# Search over strain along [110] under uniaxial stress for a chosen transverse strain of BP (zinc blende)

Search over strain along [110] under uniaxial stress for BP (zinc blende): the transverse strain should come to -0.415 % within 0.060 %. Calculations: CHGNet 0.3.0, the chgnet package. The available settings are -2, -1, +1 and +2 %, and no runs can be made at other values.

Initial setting -1 % gives 0.442 %. Current value: too high. It is known that a crystal that is stretched in one direction usually shrinks across it. This points to +2 % as the next setting, and it gives -0.547 %. Runs at -1 % and +2 % enclose the target. The run at +1 % in between gives -0.389 %. This meets the target within the tolerance, and no further runs are needed.

The table gives every run in the order it was carried out.

```
strain (%)  transverse strain (%)
-1                          0.442
2                          -0.547
1                          -0.389
```